# Share of Zr replaced by V required for a target Debye temperature in ZrB2 (P6/mmm)

A target Debye temperature of 924.80 K, with a tolerance of 10.00 K, is set for ZrB2 (P6/mmm). The required share of Zr replaced by V is located by calculations with PET-OMAD-S in UPET. The available settings are limited to 0, 33.3, 66.7 and 100 %.

At 0 %, a value of 862.63 K is obtained in the first run. The first run was made at one end of the available settings, and its value was too low. Only settings on one side remain, so 66.7 % was run next. It gave 989.57 K. A straight-line estimate through the last two points gives about 33 %. The nearest available setting is 33.3 %, and it yields 918.17 K. The result is close enough to 924.80 K, so the search is ended. In total, three runs were made.